I looked for a crystal among 11 crystals that contain titanium whose band gap is 3.49 eV to within 0.09 eV, computing one at a time with LDA in ABINIT 10.8.3.

Here are the candidates with their mean nearest-neighbour distance, taken from earlier calculations:

| candidate | structure | mean nearest-neighbour distance (Å) |
|---|---|---|
| TiAl | P4/mmm | 2.763 |
| TiTaC2 | R-3m | 2.164 |
| TiSi3O8 | Cmmm | 1.776 |
| BaTi2PbO6 | P4mm | 2.064 |
| TiWN2 | P-6m2 | 2.125 |
| PbTiO3 | P4mm | 1.998 |
| ZrTiPb2O6 | I4mm | 2.037 |
| TiNbMo2 | Heusler | 2.717 |
| TiO2 | P6_222 | 1.792 |
| TiNbC2 | P4/mmm | 2.171 |
| TiO2 | I4_1/amd | 1.911 |

The choice uses a trend from earlier results for crystals that contain titanium: where the mean nearest-neighbour distance is larger, the band gap is mostly smaller. TiAl goes first and gives a band gap of 0.00 eV. As the value fell short of the target, TiO2 (P6_222), whose mean nearest-neighbour distance is smaller at 1.792 Å, was calculated next and gave 3.50 eV. This crystal fits, so the search stops.